Adjustment of biaxial strain in the (110) plane to reach a target density of states near the Fermi level in TiNbCo4 (F-43m)

For TiNbCo4 (F-43m), the biaxial strain in the (110) plane is sought at which the density of states near the Fermi level equals 1.55 states/eV per atom within a tolerance of 0.01 states/eV per atom. The density of states near the Fermi level is calculated with PBEsol using VASP 6.6.1. Calculations are available only at -3, -1.5, 0, +1.5 and +3 %.

The search begins at 0 %, where the result is 1.51 states/eV per atom.

The value is lower than the target. To establish which way to proceed, a second calculation is performed at +3 %, which yields 1.62 states/eV per atom.

The last two results, joined by a straight line, point to about +1.1 %. The nearest available setting is used, at +1.5 %, and gives 1.55 states/eV per atom.

The value is thus close enough to the target of 1.55 states/eV per atom, and the search concludes.